The aim is to find, among 10 crystals of space group P3m1, a crystal whose mean nearest-neighbour distance is 2.41 Å to within 0.02 Å. Candidates are calculated one after another using MS-B86bl in VASP. The candidates and their mean atomic mass, which is already known, are given below.

```
candidate  mean atomic mass (u)
AlIn3P3N                  59.80
InBSb2                    92.29
AlIn3Sb3N                 93.84
CdHgSeS                  106.01
MgCd2O3                   49.52
GaInSb2                  107.02
SiC                       20.05
Ga6SbP5                   57.91
Al6SbP5                   36.54
Al2BP3                    26.28
```

For crystals of space group P3m1, previous results indicate that the mean nearest-neighbour distance is mostly larger where the mean atomic mass is higher. The choice of candidates is guided accordingly. The first candidate is Al2BP3, with a mean nearest-neighbour distance of 2.18 Å. Since the value falls short of the target, the next candidate has a higher mean atomic mass. This is Ga6SbP5 (57.91 u), which yields 2.40 Å. This is the crystal that was sought, and the search ends here.